# Biaxial strain in the (001) plane needed for the target mean nearest-neighbour distance of Pb6Te3SeS2 (Pmmm)

We look for the biaxial strain in the (001) plane at which Pb6Te3SeS2 (Pmmm) has a mean nearest-neighbour distance of 3.086 Å, within 0.002 Å. All runs use PBEsol in the unnamed code. Only the settings -1.5, -0.75, 0, +0.75 and +1.5 % are available for runs.

Starting at +1.5 % gives 3.104 Å. The value so far is too high. Since stretching a crystal usually moves its atoms apart, the next run used 0 %, which gave 3.093 Å. A straight line through the last two runs reaches the target at about -0.95 %. The nearest available setting, -0.75 %, gives 3.086 Å. This is close enough to the target, and the search ends after three runs.